Finding the strain along [001] under uniaxial stress that gives AlFe (CsCl type) a target transverse strain

Target: a transverse strain of 0.41 % for AlFe (CsCl type), within 0.07 %. The setting varied is strain along [001] under uniaxial stress, and each run is carried out with PBE in CP2K. The workflow supports runs at the following settings only: -2, -1, +1 and +2 %.

We start at +1 %, which gives −0.35 %. At this point the result is too low. It is known that a crystal that is stretched in one direction usually shrinks across it, so the search moves to −2 %, obtaining 0.75 %. A linear estimate from the last two results puts the target at roughly −1.1 %, so the next run is at −1 %. It gives 0.36 %. As this falls within the tolerance, the search is complete after three runs.